### Tuning the mean nearest-neighbour distance of AlIn5P6 (Cm) by strain along [001] under uniaxial stress

For AlIn5P6 (Cm), the strain along [001] under uniaxial stress is varied until the mean nearest-neighbour distance comes within 0.0010 Å of 2.4799 Å, with each setting calculated in VASP 6.6.1 at the PBEsol level. Runs are possible at the following settings only: -3, -2, -1 and 0 %.

The initial setting is -3 %, for which the calculation gives 2.4674 Å. The value obtained so far is too low. Since stretching a crystal usually moves its atoms apart, the next run is made with -1 %, which gives 2.4771 Å.

From a linear estimate based on the last two results, the target is expected near -0.4 %. The closest setting that can be used is 0 %, where 2.4823 Å is obtained. Neither -1 % nor 0 % gives a result within the tolerance, although the target of 2.4799 Å lies between their results and no setting exists between them. The nearest result is 2.4823 Å, obtained for 0 %. By straight-line interpolation, the target would be reached at about -0.5 %.

The runs described in this section are collected below in the sequence in which they were made.

| strain (%) | mean nearest-neighbour distance (Å) |
|---|---|
| -3 | 2.4674 |
| -1 | 2.4771 |
| 0 | 2.4823 |